### Screening crystals that contain gallium by volume per atom

Which of 13 crystals that contain gallium has a volume per atom of 26.22 Å³, within 0.70 Å³? We calculate the volume per atom for one candidate at a time with PBE+D3(BJ) in VASP.

The table gives the known mean atomic mass of each candidate.

| candidate | structure | mean atomic mass (u) |
|---|---|---|
| AlGaCO | Pm | 31 |
| Ga8TeSe7 | P3m1 | 77 |
| GaSBr | Pmmn | 61 |
| Ga3InSb4 | R3m | 101 |
| Ga3P3H2 | R3m | 38 |
| GaAgH4O4 | P2/m | 25 |
| Ga4In4Se5S3 | P3m1 | 77 |
| GaAlAs2 | R3m | 62 |
| GaTlTeSe | P-3m1 | 120 |
| Ga4Te2SeS | Pm | 81 |
| GaCuTeS | Pm | 73 |
| Ga2Cd3Cl2O5 | I4/mmm | 52 |
| GaAlP2 | P3m1 | 40 |

A guide for crystals that contain gallium: when the mean atomic mass is higher, the volume per atom is mostly larger. Earlier results show this.

Ga8TeSe7 is tried first. Its volume per atom is 25.18 Å³. That is too low. So we take a crystal with a higher mean atomic mass: Ga3InSb4, at 101 u. It gives 30.37 Å³. A straight line through the last two results puts the target at a mean atomic mass of about 82 u. The closest remaining candidate is Ga4Te2SeS, at 81 u. It gives 26.46 Å³. This crystal fits. No further candidate is needed.